Which of 10 crystals of space group P6_3/mmc has a density of 21.34 g/cm³, within 0.30 g/cm³? To answer this, the density of one candidate after another is calculated with revPBE+D3(BJ) in VASP 6.6.1. Each candidate's mean atomic mass, which is already available, is given in the table below.

| candidate | mean atomic mass (u) |
|---|---|
| Si | 28.1 |
| WS2 | 82.7 |
| Co | 58.9 |
| Mg | 24.3 |
| MoTe2 | 117.0 |
| BN | 12.4 |
| GaSe | 74.3 |
| MoS2 | 53.4 |
| Re | 186.2 |
| MoSe2 | 84.6 |

Among crystals of space group P6_3/mmc, a higher mean atomic mass has mostly gone together with a higher density in earlier results, and the search uses this as a guide.

The search starts with WS2. Its calculated density is 8.23 g/cm³.

Since the last result is too low, MoTe2 is chosen next for its higher mean atomic mass of 117.0 u. The calculation gives 8.40 g/cm³.

To raise the value toward the target, we move to a higher mean atomic mass with Re, whose mean atomic mass is 186.2 u. Its result is 21.30 g/cm³.

This crystal is therefore the one that was looked for, and the search ends here.